## Finding a crystal with a given volume per atom among crystals of space group Cmmm

Of 8 crystals of space group Cmmm, which reaches a volume per atom of 23.06 Å³ (tolerance 0.50 Å³)? Each candidate is calculated in turn with PBEsol in VASP. The mean atomic mass is already known for each candidate:

```
candidate  mean atomic mass (u)
YNiPb3                   153.84
Cu5AgPt2                 101.97
Nb3Pd                     96.28
Hf3VN4                    80.31
AlTl                     115.68
Cr4AlGaB4                 34.79
WMoO6                     46.97
La4MgZnO8                 55.24
```

The choice of candidate relies on earlier results for crystals of space group Cmmm, in which a higher mean atomic mass mostly came with a larger volume per atom. The first candidate, Nb3Pd, gives 16.64 Å³. Since the value is below the target, AlTl follows, with its higher mean atomic mass of 115.68 u. It gives 23.18 Å³. Search complete after two runs: AlTl, with 23.18 Å³.